The density of MgInNi2 (Heusler) should come to 7.111 g/cm³, within 0.006 g/cm³. The question is which biaxial strain in the (001) plane achieves this. Runs with MACE-MPA-0 in MACE are used to find out. Only -1.5, -0.75, 0, +0.75 and +1.5 % can be used. Other settings are not available for runs.

The first run is at 0 %. It gives 7.175 g/cm³. The value so far is too high. It is known that stretching a crystal usually lowers its density. The next setting is therefore +0.75 %. It gives 7.143 g/cm³. The last two runs suggest, on a straight line, a setting of about +1.50 %. The nearest available one is +1.5 %. At +1.5 %, the value is 7.108 g/cm³. The target is met. The search ends here, after three runs.

The following table gathers every run from the text. Each appears in the order it was made.

```
strain (%)  density (g/cm³)
0                     7.175
0.75                  7.143
1.5                   7.108
```